## Ta2O5 (Pmm2): setting density by biaxial strain in the (001) plane

Target for Ta2O5 (Pmm2): density of 8.314 g/cm³, tolerance 0.020 g/cm³. The setting varied is biaxial strain in the (001) plane. Calculations use PBEsol in VASP. The grid of settings is fixed at 0, +1.2, +2.4 and +3.6 %, so every run has to use one of these.

Run 1: 0 %, result 8.461 g/cm³.
Current result: too high. Because stretching a crystal usually lowers its density, +1.2 % is the setting to try next. The run gives 8.321 g/cm³.
That meets the target of 8.314 g/cm³ within tolerance. Search closed after two runs.